This search looked among 10 crystals with the half-Heusler structure that contain silicon for one with a minimum optical phonon frequency of 307 cm⁻¹, within 3 cm⁻¹, calculating one candidate after another with r2SCAN in the unnamed code.

Known values of the mean atomic mass for the candidates were as follows:

| candidate | mean atomic mass (u) |
|---|---|
| VCoSi | 45.99 |
| NbNiSi | 59.89 |
| HfPtSi | 133.89 |
| RuWSi | 104.33 |
| WMoSi | 102.62 |
| VRuSi | 60.03 |
| PdPtSi | 109.86 |
| NbRuSi | 74.02 |
| NiRuSi | 62.62 |
| TiPtSi | 90.34 |

Among crystals with the half-Heusler structure that contain silicon, earlier results had shown that the minimum optical phonon frequency was mostly lower where the mean atomic mass was higher. The candidates were picked with this in mind.

1. PdPtSi came first and gave a minimum optical phonon frequency of 178 cm⁻¹.
2. Being too low, the result pointed to a lower mean atomic mass. VCoSi (45.99 u) was calculated next and gave 307 cm⁻¹.

Its result matched 307 cm⁻¹ within the tolerance, which made it the crystal looked for.